With PBE in VASP 6.6.1, the surface energy of 13 films that contain indium is calculated in turn to find one within 0.04 J/m² of 0.26 J/m². Known values of mean nearest-neighbour distance from earlier calculations:

```
candidate          crystal structure   film  mean nearest-neighbour distance (Å)
Ga4InSb2As3(010)                Imm2  6.4 Å                                2.571
NaIn(001)                      Fd-3m  7.4 Å                                3.225
AlInAsP(11-20)                   R3m  6.2 Å                                2.452
InAu2SnSb2(11-20)                R3m  9.7 Å                                2.814
AlIn2SbP2(010)                  Imm2  4.3 Å                                2.488
ScInN2(010)                     Pmmn  6.9 Å                                2.258
InSb(10-10)                 wurtzite  4.1 Å                                2.853
AlGaInN3(11-20)                 P3m1  6.6 Å                                1.909
GaInN2(11-20)                   P3m1  8.5 Å                                1.979
AgInTe2(110)                   I-42d  9.3 Å                                2.771
InAuPdPt(110)                   Pmm2  9.5 Å                                2.796
MgIn3(111)                Cu3Au type  8.0 Å                                3.228
In2AsN(11-20)                   P3m1  5.9 Å                                2.269
```

In earlier results for films that contain indium, mean nearest-neighbour distance and surface energy mostly move in opposite directions, a larger mean nearest-neighbour distance coming with lower values of surface energy. The next candidate is chosen accordingly.

The first result, for AlInAsP(11-20), is 0.59 J/m². This is more than the target, which points toward a larger mean nearest-neighbour distance. InSb(10-10), with 2.853 Å, gives 0.28 J/m². This crystal is the one looked for, found after two runs.